**Screening crystals of four elements for a target transverse speed of sound**

We screen 14 crystals of four elements for a transverse speed of sound of 3.214 km/s, within 0.060 km/s, calculating one candidate after another with MACE-MPA-0 in MACE. The volume per atom of each candidate is known from earlier calculations:

```
candidate           volume per atom (Å³)
ScAlBi2O6 (P-6m2)                   14.0
YAl2BiO6 (P-3m1)                    12.6
Sr2NbSnO6 (P4/m)                    13.8
Ca2ZnCdO4 (P-42m)                   16.3
Si6GeSn4C (Pc)                      22.4
SrMgCuAs2 (P3m1)                    23.5
RbKSb2O6 (P4/mmm)                   13.4
BaNa3Sr2P3 (Amm2)                   26.6
Pt3Ir5WMo7 (Pm)                     15.0
CoNi2PdGe4 (Pm)                     14.3
LaScAl2O6 (P-3m1)                   12.0
Ba2HfNbO6 (P4/mmm)                  14.6
KScHf2O6 (C2/m)                     16.2
CsNdNi4As4 (C2/m)                   19.7
```

Earlier results for crystals of four elements show that those with a larger volume per atom mostly have a lower transverse speed of sound, which guides the choice.

We start with Sr2NbSnO6, which gives 3.472 km/s. This is too high, so a crystal with a larger volume per atom is next: KScHf2O6, at 16.2 Å³. It gives 2.828 km/s. A straight line through the last two results puts the target at a volume per atom of about 14.8 Å³. Of those left, Pt3Ir5WMo7 comes nearest (15.0 Å³) and gives 3.114 km/s. A straight line through the last two points meets the target at a volume per atom of about 14.6 Å³, so Ba2HfNbO6 (14.6 Å³) is next. It gives 3.336 km/s. After four runs, the search ends without a match. The results so far and the rule guiding the search place the wanted volume per atom between 14.6 Å³ and 15.0 Å³, and no untried candidate falls in that range. The closest result was that of Pt3Ir5WMo7, at 3.114 km/s.